## Finding the biaxial strain in the (11-20) plane that gives Al2Cu (CdI2 type) a chosen density

The density of Al2Cu (CdI2 type) is to be brought to 4.379 g/cm³, within 0.010 g/cm³, by a suitable choice of biaxial strain in the (11-20) plane. The calculations use PBEsol in VASP 6.6.1. The choice is limited to 0, +1.5, +3 and +4.5 %, since these are the only settings at which runs can be made.

The first run, at +1.5 %, gives 4.453 g/cm³.

Here the value is too high, and stretching a crystal usually lowers its density. This points to +3 % as the next setting, which yields 4.383 g/cm³.

The target, 4.379 g/cm³, is reached within the tolerance, so the search ends.